Determination of the biaxial strain in its plane at which Sc2TeSe2 (single layer) attains a target band gap

For Sc2TeSe2 (single layer), the biaxial strain in its plane giving a band gap of 0.646 eV, with a tolerance of 0.020 eV, was searched for. The calculations were carried out at the PBE level using FLEUR. The accessible settings are restricted to -1.5, -0.75, 0, +0.75 and +1.5 %, and no runs are possible at any other value.

The search was started at 0 %. The result was 0.561 eV. With the value below the target and only one run available, a second point was required. At +0.75 %, 0.645 eV was obtained. The tolerance is met, and the search is concluded with two runs in total.